Pressure needed for a target band gap in BaMgSe2 (R-3m)

Search over pressure for BaMgSe2 (R-3m). Goal: band gap = 1.247 eV within 0.020 eV. Runs: PBEsol, GPAW. Runs are available only at 0, 2, 4 and 6 GPa.

Run 1, at 0 GPa: 1.594 eV. Result of the first run is above the target. That run already sat at the limit of the range, so the search can only move one way. 2 GPa gives 1.470 eV.

Estimate by straight line: 5.6 GPa. Next run at 6 GPa: 1.248 eV. The result is close enough to 1.247 eV. Search ends.